Finding a match for a specified surface energy among films that contain indium

We searched among 12 films that contain indium for one with a surface energy of 1.353 J/m², within 0.050 J/m², calculating the surface energy with MACE-MPA-0 in MACE 0.3.16 for one candidate at a time. Values of the mean nearest-neighbour distance for all candidates are available from earlier calculations and are listed below.

| candidate | crystal structure | film | mean nearest-neighbour distance (Å) |
|---|---|---|---|
| Ga3InP4(010) | Cm | 9.8 Å | 2.3796 |
| In2SbP(11-20) | R-3m | 6.0 Å | 2.7533 |
| In3Sb2As(11-20) | P3m1 | 6.8 Å | 2.7390 |
| GaInTe2(11-20) | R-3m | 8.6 Å | 2.8918 |
| InSb2P3(11-20) | P-6m2 | 7.0 Å | 2.5138 |
| GaInN2(11-20) | P3m1 | 8.4 Å | 1.9768 |
| InNi3(0001) | P6_3/mmc | 10.4 Å | 2.5440 |
| AlInAsP(11-20) | R3m | 10.3 Å | 2.4491 |
| ScInCdO4(11-20) | R3m | 8.7 Å | 2.1062 |
| Ga2InSb2As(100) | I-4m2 | 5.5 Å | 2.8212 |
| ScInN2(010) | Cm | 5.3 Å | 2.0646 |
| GaIn3As4(11-20) | R3m | 10.8 Å | 2.5854 |

Since earlier results for films that contain indium show that a lower surface energy is mostly found where the mean nearest-neighbour distance is larger, the search was directed accordingly.

The initial calculation, for GaInTe2(11-20), gives 0.197 J/m².

The value falls short of the target, and we therefore selected ScInN2(010), whose mean nearest-neighbour distance of 2.0646 Å is smaller. Its calculation gives 1.357 J/m².

This candidate is accordingly the crystal in question, which brought the search to an end.